## Among films with (110) faces that contain gold: which crystal has the surface energy we need

We have 15 films with (110) faces that contain gold to choose from. We want one with a surface energy of 0.706 J/m², give or take 0.040 J/m². Each candidate is calculated in turn with PBE in VASP.

The table below lists the mean nearest-neighbour distance for every candidate, taken from earlier calculations.

| candidate | crystal structure | film | mean nearest-neighbour distance (Å) |
|---|---|---|---|
| Al2Au(110) | antifluorite | 6.4 Å | 2.619 |
| LuInAu2(110) | Heusler | 9.8 Å | 2.970 |
| AgAu(110) | P4/mmm | 10.3 Å | 2.888 |
| MnCo2Au(110) | Pmm2 | 8.6 Å | 2.460 |
| YAu(110) | CsCl type | 7.6 Å | 3.039 |
| InAu(110) | P4/mmm | 13.4 Å | 2.979 |
| InAuSn(110) | I4mm | 9.3 Å | 2.859 |
| MgAu(110) | CsCl type | 4.7 Å | 2.800 |
| ZnAu(110) | CsCl type | 11.2 Å | 2.750 |
| NiAu2Pd(110) | P4/mmm | 8.3 Å | 2.668 |
| VAu4(110) | I4/m | 9.2 Å | 2.792 |
| LaAu2Sn(110) | Heusler | 7.7 Å | 3.086 |
| NiAu(110) | P4/mmm | 4.2 Å | 2.601 |
| Ni2AuSn(110) | Heusler | 4.4 Å | 2.621 |
| Mn2NiAu(110) | P4/mmm | 8.3 Å | 2.550 |

We can lean on earlier results for films with (110) faces that contain gold. In those, crystals with a larger mean nearest-neighbour distance mostly had a lower surface energy. The choice follows this trend.

1. First up is NiAu2Pd(110), with a surface energy of 1.242 J/m².
2. We are above the target. So we look for a larger mean nearest-neighbour distance. LuInAu2(110), at 2.970 Å, gives 0.878 J/m².
3. That is too high. So next we pick a crystal with a larger mean nearest-neighbour distance: LaAu2Sn(110), at 3.086 Å. It gives 0.714 J/m².

It meets the target within the tolerance. We have found our crystal.